## Picking out one of the films with (110) faces that contain platinum with a given net spin moment per atom

The task is to find, among 11 films with (110) faces that contain platinum, a crystal with a net spin moment per atom of 1.318 μB, to within 0.030 μB, calculating one candidate at a time with PBEsol in FLEUR. Earlier calculations provide the density of states near the Fermi level for all of the candidates, collected in this table:

```
candidate,crystal structure,film,DOS within 0.2 eV of the Fermi level (states/eV per atom)
MnFePt2(110),–,"8 Å, Mn at the surface",0.858
FeNiPt2(110),Pmmm,6.5 Å,1.070
Fe2NiPt3(110),–,"11 Å, Ni at the surface",0.780
CoPt(110),P4/mmm,9.4 Å,1.409
MnFe2Pt3(110),–,"11 Å, Mn at the surface",0.815
Fe2NiPt(110),Pmmm,8.5 Å,0.868
FeCoPt2(110),Pmmm,8.7 Å,0.973
FeCo2Pt3(110),P4/mmm,7.5 Å,1.240
CoNiPt2(110),Pmmm,4.3 Å,1.548
FeNi2Pt(110),Pmmm,8.4 Å,1.088
FePt(110),P4/mmm,7.6 Å,1.121
```

We lean on earlier results for films with (110) faces that contain platinum here, which show that those with a higher density of states near the Fermi level mostly have a smaller net spin moment per atom.

Beginning with MnFePt2(110), we get a net spin moment per atom of 1.908 μB. The result is too high, so a crystal with a higher density of states near the Fermi level comes next: FeCo2Pt3(110), with a density of states near the Fermi level of 1.240 states/eV per atom. It gives 1.323 μB. So this is the crystal we were looking for.